Search among crystals of three elements for a target Debye temperature

Among 11 crystals of three elements, a Debye temperature of 454 K, within 20 K, is sought. Each candidate is calculated in turn with PET-MAD-S 1.6 in UPET.

The following table gives the known mean atomic mass of each candidate.

| candidate | structure | mean atomic mass (u) |
|---|---|---|
| KAsTe2 | P4/mbm | 92.30 |
| Ta2VN3 | P-6m2 | 75.81 |
| NaAuSe | P6_3/mmc | 99.64 |
| Ga2TeSe2 | I4_1md | 85.00 |
| CaIF | P4/nmm | 61.99 |
| Al4PN3 | P3m1 | 22.62 |
| BaAlPb | P-6m2 | 123.84 |
| Cu2PdH2 | I4/mmm | 47.11 |
| Tl3S3N | R3m | 103.33 |
| Ca2AuC | Cmcm | 72.28 |
| Ti3Zn2W | P4/mmm | 76.37 |

The choice is guided by earlier results for crystals of three elements: a higher mean atomic mass usually comes with a lower Debye temperature.

For Ga2TeSe2, the first candidate, the Debye temperature is 210 K.

The result lies below the target, so Cu2PdH2 is tried next, as its mean atomic mass is lower (47.11 u). It gives 333 K.

The value falls short of the target, so the next candidate has a lower mean atomic mass. Al4PN3, at 22.62 u, gives 737 K.

After three runs, no crystal was found. The results so far and the guiding rule place the mean atomic mass of the wanted crystal between 22.62 u and 47.11 u. None of the remaining candidates lies in this interval. The nearest value was that of Cu2PdH2, 333 K.